Screening of crystals of space group Pc for band gap

Calculations with PBEsol in CP2K, made for one candidate at a time, are used to identify which of 11 crystals of space group Pc has a band gap of 0.9 eV, within 0.1 eV.

The mean atomic mass is already known for every candidate and is listed below.

| candidate | mean atomic mass (u) |
|---|---|
| KH2Br3O | 42 |
| Li2Ga2S3O | 33 |
| Fe2GeSeS2 | 55 |
| HfNbO4 | 56 |
| HfGeO4 | 53 |
| Li2MnSnS4 | 39 |
| Ta2AsP | 117 |
| HfWN2O2 | 70 |
| KH2Br2ClO | 36 |
| HfSnS4 | 71 |
| Bi4SeS | 158 |

Earlier results for crystals of space group Pc show that those with a higher mean atomic mass mostly have a smaller band gap, and this guides the choice.

1. Calculation begins with KH2Br2ClO, which gives 2.1 eV.
2. A higher mean atomic mass is needed after this high result, and HfSnS4, at 71 u, is calculated next, giving 0.2 eV.
3. From a straight line through the two latest points, a mean atomic mass of about 58 u is expected to meet the target. Next comes HfNbO4, whose mean atomic mass of 56 u is the closest available, with a result of 0.0 eV.
4. With HfNbO4, the value moves away from the target despite the rule of thumb, so the mean atomic mass cannot be all that counts. The search proceeds. Since the result falls short of the target, the next candidate is Li2MnSnS4, with a lower mean atomic mass of 39 u. Its result is 1.0 eV.

Since its value falls within the tolerance, this crystal is the one sought.